# How to tune the volume per atom of KCl (rock salt) through the biaxial strain in the (110) plane

We look for the biaxial strain in the (110) plane at which KCl (rock salt) has a volume per atom of 31.5 Å³. A result within 0.1 Å³ of this counts as a match. All runs use r2SCAN in the unnamed code. It helps to know from the start that runs are possible only at -2, -1, 0, +1 and +2 % and at no setting in between.

The first run, at -1 %, gives 30.8 Å³. At this point the result is too low. Here a basic fact helps us: stretching a crystal usually gives it more volume. Following it, we choose +1 % for the next run and obtain 31.5 Å³. That result lies within the tolerance, and we can stop here. The search took two runs.